We searched 9 crystals that contain zirconium for one with a density of states near the Fermi level of 0.19 states/eV per atom, within 0.03 states/eV per atom, calculating the density of states near the Fermi level of each candidate in turn with LDA in GPAW 26.7.0.

Before the search began, we collected the volume per atom of each candidate from earlier calculations, as shown in the table.

| candidate | volume per atom (Å³) |
|---|---|
| ZrSi (Cmmm) | 17.06 |
| Zr3HfCN3 (Pm-3m) | 11.62 |
| ZrTiSiGe (Pm) | 16.12 |
| ZrH2 (I4/mmm) | 8.73 |
| ZrPt (CsCl type) | 17.76 |
| ZrWSi2 (Pmmm) | 15.42 |
| ZrHfC (R3m) | 15.94 |
| ZrTiSi4 (Amm2) | 14.85 |
| ZrAs (wurtzite) | 25.20 |

Among crystals that contain zirconium, earlier results indicated that the density of states near the Fermi level was mostly higher where the volume per atom was larger. The search was guided by this.

We started with Zr3HfCN3, which gave 0.28 states/eV per atom.

With the result too high, we chose ZrH2, whose volume per atom of 8.73 Å³ was smaller. Its calculation gave 0.19 states/eV per atom.

With this result close enough to 0.19 states/eV per atom, the search among the crystals was complete.